At what share of N replaced by P does the volume per atom of NaNO2 (Imm2) reach 14.20 Å³, within 0.10 Å³? Calculations with PBEsol in VASP 6.6.1 answer the question. The calculations could be run only at 0, 33.3, 66.7 and 100 %.

The first run, at 66.7 %, gives 14.74 Å³. The result lies above the target. A second run, at 0 %, is needed to find the direction. It yields 13.26 Å³.

Drawing a straight line through the last two results points to about 42 %. The closest setting we can use is 33.3 %. It gives 14.14 Å³. That counts as a match for 14.20 Å³. The search stops after three runs.